### Finding the share of Ti replaced by Zr that gives TiPdSn (half-Heusler) the right density

This search looks for the share of Ti replaced by Zr that brings the density of TiPdSn (half-Heusler) to 7.75 g/cm³, to within 0.03 g/cm³, using MACE-MPA-0 in MACE. Because runs can only be performed at 0, 25, 50, 75 and 100 %, the question comes down to choosing among these settings.

At 0 %, the opening run comes out at 7.57 g/cm³.
The search began at the edge of the range, where the result turned out too low. That narrowed the options to settings on one side only, and the following run, with 50 %, gives 7.83 g/cm³.
Fitting a straight line to the last two points puts the target near 35 %. At 25 %, the nearest setting available, the result is 7.70 g/cm³.
The search closes without a match. The target of 7.75 g/cm³ lies between the results for 25 % and 50 %, two adjacent settings, but both miss by more than the tolerance allows. Of the pair, 25 % comes nearest with 7.70 g/cm³. Interpolating linearly between them puts the target at about 35 %.